Goal: the biaxial strain in the (0001) plane at which the minimum direct gap of ZrSiC2 (P6_3mc) reaches 2.028 eV, within 0.010 eV. Calculations with GLLB-SC in GPAW answer this. Relaxation of the structures was done earlier, with PBEsol. Calculations can be run at 0, +1, +2 and +3 % and at no other settings.

Run 1 at 0 % gives 1.867 eV. Result of the first run: too low, at the end of the range of settings. The search therefore continues on the one remaining side, with +2 %, which gives 2.022 eV. This is within tolerance of the target, so the search ends.